# Screening crystals that contain aluminium by effective electron mass

Search over 12 crystals that contain aluminium for an effective electron mass of 0.713 mₑ, within 0.050 mₑ. One TPSS calculation per candidate, run in VASP. Geometry relaxation was done separately, with r2SCAN. Known band gaps of the candidates, from earlier calculations:

```json
[
  {"candidate": "Sc2Al3InN6", "structure": "Cm", "band gap (eV)": 1.811},
  {"candidate": "Al5Ga3Sb7As", "structure": "P1", "band gap (eV)": 0.435},
  {"candidate": "TiAl2PbO6", "structure": "R32", "band gap (eV)": 0.816},
  {"candidate": "LaYAl2O6", "structure": "Pmma", "band gap (eV)": 4.004},
  {"candidate": "Al8SbAs4PN2", "structure": "Fmm2", "band gap (eV)": 0.558},
  {"candidate": "ZrAl2PbO6", "structure": "R32", "band gap (eV)": 2.158},
  {"candidate": "AlGa4InAs5P", "structure": "Cm", "band gap (eV)": 0.700},
  {"candidate": "Al5InP4N2", "structure": "Pm", "band gap (eV)": 0.600},
  {"candidate": "Al3InO6", "structure": "Cm", "band gap (eV)": 3.366},
  {"candidate": "Y2ScAl8InN12", "structure": "Cm", "band gap (eV)": 2.767},
  {"candidate": "Al5Ga3Sb3As5", "structure": "Cm", "band gap (eV)": 0.416},
  {"candidate": "LaMgAlO4", "structure": "I4mm", "band gap (eV)": 2.603}
]
```

Earlier results for crystals that contain aluminium show that those with a larger band gap mostly have a larger effective electron mass. This guides the choice of the next candidate.

Al3InO6 is calculated first and gives 0.337 mₑ. Too low. LaYAl2O6, whose band gap is 4.004 eV, is larger in band gap and gives 0.691 mₑ. This crystal is the one that was looked for, and the search ends.